The question is which of 12 films that contain zinc has an ionisation energy of 4.831 eV, within 0.100 eV. I calculate the ionisation energy for one candidate at a time with r2SCAN in VASP. Before starting, I collect the known band gap of each candidate from earlier calculations in a table.

| candidate | crystal structure | film | band gap (eV) |
|---|---|---|---|
| CaZnBiF(100) | P4/nmm | 8.4 Å | 0.363 |
| MnZnS2(11-20) | P3m1 | 5.8 Å | 1.527 |
| Zn2CdO3(110) | I4/mmm | 9.0 Å | 0.809 |
| MgZnSeS(11-20) | P3m1 | 4.0 Å | 3.545 |
| ZnSn2O3(100) | C2/m | 13.3 Å | 1.827 |
| ZnHg4Te5(11-20) | R3m | 6.8 Å | 1.150 |
| NaZnSb(100) | P4/nmm | 11.0 Å | 0.210 |
| ZnS(110) | zinc blende | 11.4 Å | 2.932 |
| MgZnTe2(11-20) | P3m1 | 6.6 Å | 2.669 |
| ZnF2(110) | rutile | 13.6 Å | 3.739 |
| Mg3ZnCd2Te6(010) | Cm | 20.4 Å | 2.130 |
| CaZn2Sb2(10-11) | P-3m1 | 10.2 Å | 0.693 |

Guide for the search: among films that contain zinc, earlier results show that a larger band gap mostly comes with a higher ionisation energy.

1. For the first candidate, MgZnTe2(11-20), the result is 5.842 eV.
2. The last value is too high. I continue with ZnSn2O3(100), whose band gap of 1.827 eV is smaller, and get 4.769 eV.

That matches the target of 4.831 eV within the tolerance, and I stop after two runs.